A step-by-step screen of crystals that contain gallium for a wanted formation energy

Suppose we need a crystal with a formation energy of -1.696 eV/atom, within 0.060 eV/atom, and we have 11 crystals that contain gallium to choose from. The formation energy is calculated with SevenNet-l3i5 in SevenNet 0.13.0, one candidate at a time.

The volume per atom of each candidate is already known from earlier calculations, and the table below lists it.

\begin{tabular}{lrr}
\hline
candidate & structure & volume per atom (Å³) \\
\hline
AlGaHg2O4 & P-3m1 & 13.090 \\
AlGaIn3As3N2 & Cm & 20.481 \\
GaInSbAs & R3m & 30.097 \\
NbGaSn2O6 & P4/mmm & 12.943 \\
AlGaCu2O4 & C2/m & 10.774 \\
ScGa2InN4 & P-42m & 13.448 \\
Sc6GaTe2 & P-62m & 22.813 \\
Mg2ScGa3O8 & R-3m & 11.153 \\
Y6GaInN8 & C2/m & 13.981 \\
Ga2InN3 & Cmc2\_1 & 13.035 \\
Ti6GaSn & P-6m2 & 17.228 \\
\hline
\end{tabular}

A helpful pattern comes from earlier results for crystals that contain gallium: when the volume per atom is larger, the formation energy is mostly higher too. We use this to decide where to look.

To get started, we calculate Y6GaInN8 and obtain -1.240 eV/atom. To bring the value down toward the target, we pick a crystal with a smaller volume per atom, namely AlGaCu2O4 with 10.774 Å³. It yields -1.701 eV/atom. Since this result falls within the tolerance, we have found the crystal that matches -1.696 eV/atom, after two runs.